Finding the strain along [11-20] under uniaxial stress at which NbN (WC type) has a desired uniaxial stress

Using VASP with PBEsol, we searched for the strain along [11-20] under uniaxial stress that brought the uniaxial stress of NbN (WC type) to −7.770 GPa, within a tolerance of 1.000 GPa. Only the settings -2, -1, +1 and +2 % were available for the calculations.

The first run, at −2 %, gave −11.059 GPa. Because more stretching needs more tensile stress and the last result was too low, the search proceeded to +1 %. This run gave 5.128 GPa.

A linear estimate based on the last two runs gave about −1.4 %, and the next calculation was made at the nearest setting, −1 %. It gave −5.330 GPa. No setting satisfied the tolerance. The target of −7.770 GPa fell between the results for −2 % and −1 %, which are neighbours among the available settings. −1 % gave the nearest value, −5.330 GPa. A straight-line interpolation between the two results reached the target at about −1.4 %.

For reference, the complete set of runs is tabulated below in the order of execution.

| strain (%) | uniaxial stress (GPa) |
|---|---|
| −2 | −11.059 |
| 1 | 5.128 |
| −1 | −5.330 |